I wanted to find the pressure at which Ti (hcp) has a change in volume per atom of -6.623 %, give or take 0.300 %, and used PBEsol in the unnamed code to get there. The only settings I can do runs at are 3, 6, 9 and 12 GPa.

My first run was at 3 GPa, which gives -2.378 %. With the first run placed at one end of the range of settings and its result too high, all remaining candidates lie on a single side. Among them, 6 GPa comes next, and it gives -4.522 %. The straight line through the last two results hits the target around 8.9 GPa. The closest setting is 9 GPa, and that gives -6.479 %. That falls inside the tolerance, and the search took three runs in total.